## Finding the biaxial strain in the (010) plane that gives Sc2AlGaIn2N6 (Pm) its wanted volume per atom

This search asks at which biaxial strain in the (010) plane Sc2AlGaIn2N6 (Pm) reaches a volume per atom of 11.37 Å³, within 0.02 Å³. VASP 6.6.1 with PBE supplies the values. The available runs use -1, -0.5, 0, +0.5 and +1 %, and nothing lies in between.

We start at 0 % and obtain 11.25 Å³. At this point the value is too low. The next run uses +1 %, because stretching a crystal usually gives it more volume, and it gives 11.42 Å³.

A linear estimate gives about +0.71 %. Since +0.5 % is the nearest available setting, we run it and get 11.34 Å³. Neither +0.5 % nor +1 % reaches the target within the tolerance, although their results lie on either side of 11.37 Å³, and no setting exists between them. The search therefore reports +0.5 %, the closer of the two, with 11.34 Å³. Connecting the two results by a straight line gives about +0.69 % for the target.